# Searching among crystals that contain oxygen for a given band gap

Which of 9 crystals that contain oxygen reaches a band gap of 1.912 eV, within 0.100 eV, is settled by calculation. With vdW-DF-C09 in SIESTA, the candidates are treated one at a time. Before these calculations were made, the structures were relaxed with LDA, a different method.

The following table lists the known mean atomic mass of every candidate.

| candidate | mean atomic mass (u) |
|---|---|
| Pb3AsPO8 (R3m) | 65.8 |
| TiVO4 (I-4m2) | 27.1 |
| RbVFeO6 (Imma) | 32.0 |
| V2CuO6 (P-1) | 29.0 |
| Au4S3O3 (C2) | 93.2 |
| KLaTi2O6 (P4/mmm) | 37.0 |
| Ta3NbO10 (Pm) | 56.8 |
| LaYO3 (C2/m) | 55.2 |
| TiVO4 (P2_1/c) | 27.1 |

For crystals that contain oxygen, previous results indicate that the mean atomic mass and the band gap tend to rise together, those with a higher mean atomic mass mostly having a larger band gap. We use this to pick candidates.

For Pb3AsPO8, the first candidate, the calculation gives a band gap of 3.061 eV.

Too high. Following the rule of thumb, we choose LaYO3, whose mean atomic mass of 55.2 u is lower, and find 3.764 eV.

Against expectation, LaYO3 ends up further from the target. The mean atomic mass is a guide, not a law, and the search continues. Since the value is too high, the next candidate is TiVO4 (I-4m2), with a lower mean atomic mass of 27.1 u. Its result is 0.000 eV.

By a linear estimate the target should lie at a mean atomic mass of about 41.4 u. No remaining candidate is closer than KLaTi2O6, at 37.0 u, and its result is 1.893 eV.

The result meets the target of 1.912 eV within the tolerance, and this crystal is the one sought.